**Finding the biaxial strain in the (001) plane that gives GaAlN2 (Cm) a set minimum direct gap**

The minimum direct gap of GaAlN2 (Cm) depends on the biaxial strain in the (001) plane. We look for the setting that gives 3.91 eV, within 0.02 eV. Each run uses HSE06@PBE in GPAW. All structures are first relaxed with PBE. Only then do we compute the values. The runs exist for -1.2, 0, +1.2 and +2.4 %, and for no other settings.

The first run, at 0 %, gives 4.01 eV. The result lies too high. A single run cannot show the trend. We test +2.4 % and get 3.68 eV.

A straight line through the last two runs reaches the target at about +0.7 %. The nearest available setting is +1.2 %. It gives 3.90 eV. The result is within the tolerance, so no further run is needed.